# A worked search: Young's modulus across crystals that contain indium

Which of 9 crystals that contain indium has a Young's modulus of 125 GPa, to within 3 GPa? We calculate the Young's modulus for one candidate at a time, using PET-OMat-S in UPET. From earlier calculations we already know the formation energy of each candidate:

```
candidate,formation energy (eV/atom)
GaIn2SbN2 (Imm2),0.07
Ga4In4Sb5As3 (Pmm2),-0.15
AlGaIn2Sb3As (Pmm2),-0.14
Al2In5Sb2P5 (R3m),-0.22
GaIn2BSb4 (R3m),0.19
AlInBiAs (Pmm2),-0.09
AlIn4Sb4As (Imm2),-0.13
MgTiIn2N4 (P-6m2),-0.43
Y3In4N7 (C2/m),-0.63
```

For crystals that contain indium, earlier results suggest that the Young's modulus is mostly lower where the formation energy is higher. This is our guide in choosing the next candidate. We begin with Y3In4N7, which gives a Young's modulus of 204 GPa. Since the value is too high, we look for a higher formation energy. Ga4In4Sb5As3 has −0.15 eV/atom, and its result is 61 GPa. If we draw a straight line through the last two results, the target falls at a formation energy of roughly −0.36 eV/atom. The closest remaining candidate is MgTiIn2N4 (−0.43 eV/atom), which gives 125 GPa. That is close enough to the target of 125 GPa, so the search ends with this crystal.